Finding a crystal with a chosen formation energy among crystals that contain tantalum

Here we search 9 crystals that contain tantalum for a formation energy of -0.4657 eV/atom within 0.0400 eV/atom. We run PBE calculations in CP2K 2026.2, one candidate after the other.

The following table gives the mean nearest-neighbour distance for each candidate, as obtained in earlier calculations.

<table>
<tr><th>candidate</th><th>structure</th><th>mean nearest-neighbour distance (Å)</th></tr>
<tr><td>TiTa4Al18W</td><td>Cmmm</td><td>2.7034</td></tr>
<tr><td>TaVN2</td><td>P3m1</td><td>1.9125</td></tr>
<tr><td>Ta5WN3</td><td>Cm</td><td>2.1271</td></tr>
<tr><td>TaV3C4</td><td>Pm-3m</td><td>2.1296</td></tr>
<tr><td>TaNb2P3</td><td>Cm</td><td>2.5386</td></tr>
<tr><td>TaMo3</td><td>R-3m</td><td>2.7665</td></tr>
<tr><td>K2TaNbO6</td><td>P4mm</td><td>2.1103</td></tr>
<tr><td>TaNbSi4</td><td>F222</td><td>2.5510</td></tr>
<tr><td>Ta3SbSe10</td><td>P4mm</td><td>2.4627</td></tr>
</table>

We can use what is known about crystals that contain tantalum. In earlier results, those with a larger mean nearest-neighbour distance mostly had a higher formation energy, and we choose the next candidate accordingly. The search starts at TaNb2P3, and the formation energy we obtain is -1.0187 eV/atom. Since we are below the target, we move to a larger mean nearest-neighbour distance. The candidate is TaMo3 (2.7665 Å), and it gives -0.0981 eV/atom. A straight line through the last two results puts the target at a mean nearest-neighbour distance of about 2.6755 Å. Of the candidates left, TiTa4Al18W comes nearest, with 2.7034 Å, and it gives -0.3005 eV/atom. The linear estimate gives a mean nearest-neighbour distance of about 2.6519 Å. The nearest candidate left is TaNbSi4, whose mean nearest-neighbour distance is 2.5510 Å, and its result is -0.4692 eV/atom. This crystal is the one we were looking for, since its result lies within the tolerance of the target.